Target: a density of 5.62 g/cm³ ± 0.30 g/cm³. Candidates: 11 crystals of space group P3m1. Method: PBEsol, VASP, one candidate per run.

Known mean atomic mass of the candidates:

| candidate | mean atomic mass (u) |
|---|---|
| AlIn3C2O2 | 53 |
| ScCdCuO3 | 45 |
| In3Ni2Cu3Pd4 | 90 |
| Ti2Ta2CN | 81 |
| Be3CdSeS3 | 39 |
| NbW3CN3 | 87 |
| Ga4In2Sb4AsP | 92 |
| Zr4Hf2CO5 | 68 |
| TiTaN | 81 |
| TaW | 182 |
| GaCuAg | 80 |

The choice is guided by earlier results for crystals of space group P3m1: in most of them, a higher mean atomic mass is accompanied by a higher density. The calculation of Be3CdSeS3, as first candidate, yields 3.79 g/cm³. Below target. Next: AlIn3C2O2, higher mean atomic mass (53 u). Result: 5.82 g/cm³. That identifies the crystal in question, and the search stops here.